# Screening of point defects in crystals that contain oxygen for a target change in volume per atom

To identify a crystal with a change in volume per atom of −3.843 % (tolerance 0.300 %) among 11 point defects in crystals that contain oxygen, MACE-MPA-0+D3(BJ) calculations were run in MACE 0.3.16 for one candidate at a time. The distance to the site's neighbours of each candidate, known from earlier calculations, is listed below.

| candidate | crystal structure | defect | mean distance to neighbours (Å) |
|---|---|---|---|
| MgZn4O5 | R3m | 8.33% Ga | 1.8897 |
| Mg3ZnGe2O8 | R-3m | Si-doped, cell of 28 atoms | 1.6824 |
| LaYAl2O6 | R32 | Si-doped, cell of 40 atoms | 1.8112 |
| Hf3Ti3N4O6 | Amm2 | 16.7% Cl | 2.4136 |
| ScGaO3 | Cm | Hg-doped, cell of 30 atoms | 2.3734 |
| SiO2 | P3_121 | B-doped, cell of 27 atoms | 1.4764 |
| ZnCdO2 | P3m1 | 11.1% Mg | 2.0145 |
| Ba4Zr3O10 | I4/mmm | Cs-doped, cell of 34 atoms | 3.0013 |
| YTaO4 | P2/c | 25% Hf | 2.2316 |
| MgZn2O3 | P3m1 | Li-doped, cell of 36 atoms | 1.9987 |
| KLaO2 | R-3m | Y-doped, cell of 28 atoms | 2.3486 |

The choice was guided by earlier results for point defects in crystals that contain oxygen, in which a larger distance to the site's neighbours mostly went with a larger change in volume per atom.

The search began with Y-doped KLaO2, which gave −1.906 %. The next candidate, ZnCdO2 with 11.1% Mg, was chosen for its smaller distance to the site's neighbours of 2.0145 Å, because the previous value was too high. It gave −0.078 %. The result for ZnCdO2 with 11.1% Mg moved away from the target, against the rule of thumb, so the distance to the site's neighbours did not determine the outcome by itself. The search continued. Since the value exceeded the target, the next candidate had a smaller distance to the site's neighbours. This was B-doped SiO2 (1.4764 Å), which gave −3.799 %. This crystal met the requirement, and the search ended after three runs.